# Cs2SiF6 (Fm-3m): finding the pressure that gives the wanted minimum direct gap

Here we look for a pressure that brings the minimum direct gap of Cs2SiF6 (Fm-3m) to 8.51 eV. The tolerance is 0.07 eV. The runs use PBEsol in Quantum ESPRESSO. Only a fixed set of settings can be run: 0, 2.5, 5 and 10 GPa.

We start at 0 GPa. The result is 7.22 eV. The first run sat at one end of the settings, and the value was too low. There is nowhere to go but the other way. So the next run uses 2.5 GPa, which gives 7.74 eV. Using a straight line through the last two runs, we expect the target near 6.2 GPa. The closest setting is 5 GPa, and it gives 8.09 eV. A straight line through the last two runs reaches the target at about 8.0 GPa. The nearest available setting is 10 GPa. It gives 8.53 eV. The search ends here, after four runs, since this result meets the target within the tolerance.